# A search through crystals of the Cu3Au type for a specific density

To find which of 14 crystals of the Cu3Au type has a density of 12.2 g/cm³ within 0.6 g/cm³, I calculated the density for one candidate at a time with PBE+D3(BJ) in VASP 6.6.1. Here are the candidates with their mean atomic mass, which is known beforehand.

```json
[
  {"candidate": "GdIn3", "mean atomic mass (u)": 125},
  {"candidate": "Cu3Au", "mean atomic mass (u)": 97},
  {"candidate": "TiPt3", "mean atomic mass (u)": 158},
  {"candidate": "InSb3", "mean atomic mass (u)": 120},
  {"candidate": "Ag3Au", "mean atomic mass (u)": 130},
  {"candidate": "Al3Pd", "mean atomic mass (u)": 47},
  {"candidate": "ScGa3", "mean atomic mass (u)": 64},
  {"candidate": "AlNi3", "mean atomic mass (u)": 51},
  {"candidate": "CuAu3", "mean atomic mass (u)": 164},
  {"candidate": "ScAl3", "mean atomic mass (u)": 31},
  {"candidate": "Tl3Cu", "mean atomic mass (u)": 169},
  {"candidate": "Ca3Lu", "mean atomic mass (u)": 74},
  {"candidate": "TiAl3", "mean atomic mass (u)": 32},
  {"candidate": "Sn3O", "mean atomic mass (u)": 93}
]
```

For crystals of the Cu3Au type, previous results suggest that the mean atomic mass and the density tend to rise together. So a candidate with a higher mean atomic mass is likely to have a higher density as well.

I started with Sn3O, which gives 7.3 g/cm³. To bring the value up, the next candidate needs a higher mean atomic mass. That is TiPt3, with 158 u, which gives 17.7 g/cm³. A straight line through the last two results puts the target at a mean atomic mass of about 124 u. Of the remaining candidates, GdIn3 comes nearest (125 u), and it gives 8.6 g/cm³. Fitting a straight line to the last two results gives a mean atomic mass of about 138 u. The remaining candidate closest to that is Ag3Au (130 u), and it comes out at 12.8 g/cm³. So this crystal is the one, found after four runs.